# Screening crystals that contain selenium for a target minimum direct gap

The aim is to find which of 13 crystals that contain selenium has a minimum direct gap of 2.00 eV, to within 0.07 eV. The minimum direct gap is calculated for one candidate at a time with HSE06@PBE in GPAW 26.7.0. The geometries come from an earlier relaxation with PBE.

The table below gives the known mean atomic mass of every candidate.

```json
[
  {"candidate": "Mg3CdSe4", "structure": "P-43m", "mean atomic mass (u)": 62.65},
  {"candidate": "BaAg2Se2", "structure": "I4/mmm", "mean atomic mass (u)": 102.20},
  {"candidate": "Cd3HgSe2S2", "structure": "Cm", "mean atomic mass (u)": 94.99},
  {"candidate": "Mg2Cd4SeS5", "structure": "P3m1", "mean atomic mass (u)": 61.46},
  {"candidate": "RbAu3Se2", "structure": "P-3m1", "mean atomic mass (u)": 139.05},
  {"candidate": "Ge4Se5S3", "structure": "C2", "mean atomic mass (u)": 65.13},
  {"candidate": "MgPb4Te2Se3", "structure": "Cm", "mean atomic mass (u)": 134.52},
  {"candidate": "Pb8Te7Se", "structure": "C2/m", "mean atomic mass (u)": 164.36},
  {"candidate": "Cd3TeSe2", "structure": "Imm2", "mean atomic mass (u)": 103.80},
  {"candidate": "CaSeO4", "structure": "I4_1/a", "mean atomic mass (u)": 30.51},
  {"candidate": "Cd5Te2Se3", "structure": "Imm2", "mean atomic mass (u)": 105.42},
  {"candidate": "ZrZnSeC", "structure": "P3m1", "mean atomic mass (u)": 61.90},
  {"candidate": "ZnCd2Se2S", "structure": "Cm", "mean atomic mass (u)": 80.03}
]
```

For crystals that contain selenium, previous results suggest that the minimum direct gap is mostly smaller when the mean atomic mass is higher, and the candidates are chosen with this in mind.

Cd3TeSe2 is tried first and gives 1.11 eV. This is too low, so a crystal with a lower mean atomic mass is tried next: ZnCd2Se2S, whose mean atomic mass is 80.03 u. It gives 1.63 eV. On a linear estimate, the target corresponds to a mean atomic mass near 63.12 u. Among the remaining crystals Mg3CdSe4 is closest, at 62.65 u, and its result is 2.79 eV. A linear estimate from the last two results points to a mean atomic mass of roughly 74.49 u. The closest remaining candidate is Ge4Se5S3, at 65.13 u, which gives 2.78 eV. Search closed after four runs. On the evidence gathered, the wanted mean atomic mass should lie between 65.13 u and 80.03 u. None of the candidates not yet calculated falls in that window. Of those calculated, ZnCd2Se2S came nearest, at 1.63 eV.